At which shear strain between [001] and [100] does NaNO2 (Imm2) have a minimum direct gap of 6.71 eV? A deviation of up to 0.01 eV is accepted. The search uses G0W0@PBE calculations run in VASP. The calculations used structures relaxed earlier with PBEsol. Runs are possible only at the following settings: 0, +1.5, +3 and +4.5 %.

A first run at 0 % gives 6.75 eV. Run 1 used the outermost setting. The value was above the target. Settings past this end do not exist. The search therefore continues inward with +3 %. This run gives 6.68 eV. A linear estimate from the last two runs gives about +1.7 %. The closest setting available is +1.5 %. The run there gives 6.71 eV. The condition is fulfilled. No further runs are needed.

The following table gives every run described so far. The rows follow the order in which the runs were made.

| strain (%) | minimum direct gap (eV) |
|---|---|
| 0 | 6.75 |
| 3 | 6.68 |
| 1.5 | 6.71 |